The volume per atom of Li2O (antifluorite) as a function of the share of Li replaced by K

At which share of Li replaced by K does the volume per atom of Li2O (antifluorite) come to 8.7 Å³, within 0.4 Å³? This question is answered here with r2SCAN calculations in the unnamed plane-wave code. Only the settings 0, 12.5, 62.5, 87.5 and 100 % were available for the runs.

At 87.5 %, the first calculation gives 20.1 Å³. Because the value is too high and the direction is not yet known, the next run was made at 100 %, and it gives 21.5 Å³. Since the last change moved the value away from the target, I went to the other side instead, to 62.5 %, where the result is 17.6 Å³. Because the last step was in the right direction but too small, 12.5 % was tried next, further along, and it gives 9.9 Å³. The last two runs give a straight line that meets the target at roughly 5 %, and the run at the closest available setting, 0 %, gives 8.0 Å³. Neither 0 % nor 12.5 % meets the tolerance, although the target of 8.7 Å³ lies between their results and the two settings are neighbours. The closest result is 8.0 Å³, from 0 %. Drawing a straight line between both results gives about 5 % for the target.